For 11 crystals that contain tantalum, the formation energy is computed candidate by candidate with SevenNet-l3i5 in SevenNet 0.13.0 until one reaches -3.13 eV/atom within 0.10 eV/atom. Earlier calculations give the mean nearest-neighbour distance of each candidate:

```
candidate	structure	mean nearest-neighbour distance (Å)
Ta2Sn2Pb4O13	Imm2	2.0907
TaAsO	C2/m	2.1216
TaNbV2P4	Cm	2.4493
Ta2W3C2N3	Pm	2.1934
Ta6InSn	Pm-3	2.7315
TaV2MoCN3	P3m1	2.1308
BaTaS3	P6_3/mmc	2.6908
TaNbC2	P-3m1	2.2826
Lu2TaNbO8	P2	1.9820
LuTaO4	P-4m2	2.0883
Li2TaNbO6	P4/m	2.0718
```

Candidates are ordered using a trend found earlier for crystals that contain tantalum, in which a larger mean nearest-neighbour distance mostly goes with a higher formation energy.

The first calculation, for TaNbV2P4, yields -0.83 eV/atom.

The next candidate, Lu2TaNbO8, has a smaller mean nearest-neighbour distance of 1.9820 Å, chosen because the last result was too high. Its result is -3.20 eV/atom.

With this result, the crystal matching the target of -3.13 eV/atom is found.